The following question is considered: which of 12 films with (001) faces has a surface energy of 2.368 J/m², within 0.060 J/m²? The surface energy is obtained with rigid-ion Morse in LAMMPS, one candidate after another.

From earlier calculations, the mean nearest-neighbour distance is known for each of the candidates. The table below gives these values.

| candidate | crystal structure | film | mean nearest-neighbour distance (Å) |
|---|---|---|---|
| Al4GeO8(001) | C2/m | 15.1 Å | 1.75 |
| CaO(001) | rock salt | 14.2 Å | 2.39 |
| Al2Si2O7(001) | C2/c | 13.2 Å | 1.61 |
| MgSnO3(001) | C2/m | 12.0 Å | 1.98 |
| SnO2(001) | Fd-3m | 9.0 Å | 2.02 |
| SrMgO2(001) | Pnma | 11.4 Å | 2.10 |
| ZnSnO3(001) | C2/m | 17.7 Å | 1.96 |
| GeO2(001) | Pbcn | 7.3 Å | 1.81 |
| ZrO2(001) | I4_1/amd | 10.8 Å | 2.09 |
| Si2SnO6(001) | C2/c | 10.2 Å | 1.66 |
| Li2O(001) | Pnma | 14.6 Å | 1.96 |
| Ba2ZrO4(001) | I4/mmm | 13.4 Å | 2.30 |

For films with (001) faces, a larger mean nearest-neighbour distance has mostly been found to go with a lower surface energy in earlier results, and the choice of the next candidate is guided accordingly.

The search begins with Ba2ZrO4(001), and its surface energy is found to be 0.617 J/m². Since the value falls short of the target, a candidate with a smaller mean nearest-neighbour distance is chosen, namely Si2SnO6(001) (1.66 Å). The calculation yields 2.210 J/m². A crystal with a smaller mean nearest-neighbour distance is needed because the last value is too low. The choice falls on Al2Si2O7(001) (mean nearest-neighbour distance 1.61 Å), which gives 2.387 J/m². This crystal is therefore the one that was sought, and the search ends.